In this exercise, the Debye temperature of 11 crystals of space group I-4m2 is calculated one candidate at a time, using PET-MAD-S 1.6 in UPET 0.3.1, until one comes within 10.00 K of 242.09 K.

The table below lists the mean atomic mass of each candidate, which is already known.

```
candidate    mean atomic mass (u)
In2CuAsS2                    72.0
AlIn2Sb2As                   95.8
MgZn4Te3Se2                  82.7
Ga5AsN4                      48.0
ZrHfTi2N4                    52.7
Ga2InN3                      49.4
Ga3SbAs2                     80.1
In3SbAs2                    102.7
Zn3Be2SeS4                   42.1
Al3SbAs2                     58.8
AlGa2SbAs2                   73.0
```

For crystals of space group I-4m2, previous calculations suggest that as the mean atomic mass rises, the Debye temperature tends to fall. We choose the next candidate on that basis.

1. The first candidate is ZrHfTi2N4, whose Debye temperature comes out at 623.44 K.
2. Too high. A higher mean atomic mass should help, so In3SbAs2 is next, with a mean atomic mass of 102.7 u. It gives 217.39 K.
3. From a straight line through the two most recent results, we need a mean atomic mass of about 99.7 u. AlIn2Sb2As, with 95.8 u, is the closest of the remaining candidates and gives 223.32 K.
4. A straight line through the last two results puts the target at a mean atomic mass of about 74.0 u. Of the remaining candidates, AlGa2SbAs2 comes nearest (73.0 u), and it gives 314.23 K.
5. Since the value is too high, we try MgZn4Te3Se2, whose mean atomic mass is higher at 82.7 u. The result is 239.22 K.

The target of 242.09 K is met within the tolerance, so this is the crystal we wanted.